Candidates for a target formation energy among crystals of space group P2_1/c

This section searches 14 crystals of space group P2_1/c for one with a formation energy of -2.132 eV/atom to within 0.100 eV/atom, calculating the formation energy of each candidate in turn with MACE-MPA-0 in MACE.

Earlier calculations give the following values of the volume per atom for the candidates.

| candidate | volume per atom (Å³) |
|---|---|
| Zn3P2O8 | 12.934 |
| SnPTe3 | 32.734 |
| FeTeS | 16.504 |
| SnPS3 | 24.678 |
| YScGa2O6 | 12.167 |
| GeTe2O6 | 15.990 |
| Bi2O3 | 17.235 |
| TaPO | 14.399 |
| SnPSe3 | 27.791 |
| BaSc2ZrO6 | 15.804 |
| Na2ZnO2 | 13.746 |
| MgSiO3 | 10.835 |
| Ba2TaBiO6 | 16.224 |
| Pb2O3 | 16.398 |

For crystals of space group P2_1/c, earlier results indicate that the formation energy is mostly higher when the volume per atom is larger. This is used to select candidates.

The first candidate is Pb2O3. Its formation energy comes out as -1.135 eV/atom. This is too high, so a crystal with a smaller volume per atom is next: MgSiO3, with a volume per atom of 10.835 Å³. It gives -2.971 eV/atom. Linear estimate from the last two points: target at a volume per atom of about 13.377 Å³. Closest remaining candidate: Na2ZnO2, at 13.746 Å³. Result: -1.488 eV/atom. The straight line through the two latest results reaches the target near a volume per atom of 12.482 Å³. The nearest candidate left is YScGa2O6, at 12.167 Å³, which gives -2.710 eV/atom. From the last two results, a linear estimate places the target at a volume per atom of about 12.914 Å³. The candidate nearest to this is Zn3P2O8, with a volume per atom of 12.934 Å³. It gives -2.094 eV/atom. This crystal satisfies the tolerance for the target value -2.132 eV/atom, which ends the search after five runs.